**Effect of biaxial strain in the (0001) plane on the band gap of YScGaN3 (P3m1), with a target value in view**

Using GLLB-SC in GPAW 26.7.0, I look for the biaxial strain in the (0001) plane at which YScGaN3 (P3m1) reaches a band gap of 2.255 eV, within 0.010 eV. The crystal structures were relaxed beforehand with PBEsol. Runs are available at -3.6, -2.4, -1.2 and 0 % and at no other settings.

Starting at −2.4 %, I get 2.195 eV. That is too low, and one run does not show which way to go, so I try 0 %. It gives 2.301 eV.

Drawing a straight line through the last two results puts the target near −1.0 %. At −1.2 %, the nearest setting, I obtain 2.257 eV. This meets the target within the tolerance, which ends the search after three runs.